The strain along [0001] under uniaxial stress needed for a set band gap of Si3N4 (P6_3/m)

Which strain along [0001] under uniaxial stress brings the band gap of Si3N4 (P6_3/m) to 4.36 eV within 0.02 eV? PBE runs in FLEUR MaX-R8.1 decide it. Settings other than -0.5, 0, +0.5 and +1 % cannot be run.

Run 1, at 0 %, gives 4.25 eV. Below target, direction unknown. Second run at -0.5 %: 4.36 eV. This is within tolerance, and the search ends after two runs.